# Locating the target electron affinity in a screen of single layers

Goal: find which of 9 single layers has an electron affinity of 5.687 eV, within 0.060 eV. Candidates are calculated one at a time with PBEsol in SIESTA 5.4.2. Before these calculations, all structures had been relaxed with PBE+D3(BJ).

The table lists the band gap of each candidate as obtained in earlier calculations.

```
candidate  band gap (eV)
PtS2               1.790
MoS2               1.796
HfSn2Se6           0.305
ZrSe2              0.374
WMoSe4             1.593
NbSe2Br2           1.041
ZrHfS4             1.003
HfSnS4             0.189
WMo2S6             1.728
```

Earlier results show that for single layers the band gap and the electron affinity mostly move in opposite directions: a larger band gap, a smaller electron affinity. The choice follows this rule.

ZrHfS4 comes first and gives 5.395 eV. Below target. The next candidate, ZrSe2, has a smaller band gap of 0.374 eV and gives 5.214 eV. ZrSe2 goes against the expected trend and lands further from the target, so more than band gap matters here. The search continues. Since the value is too low, we pick HfSnS4, whose band gap is smaller at 0.189 eV. The result is 6.200 eV. The last two results, joined by a straight line, point to a band gap near 0.285 eV. Among those left, HfSn2Se6 at 0.305 eV is closest, and it gives 5.674 eV. This is the crystal that was looked for, and the search ends.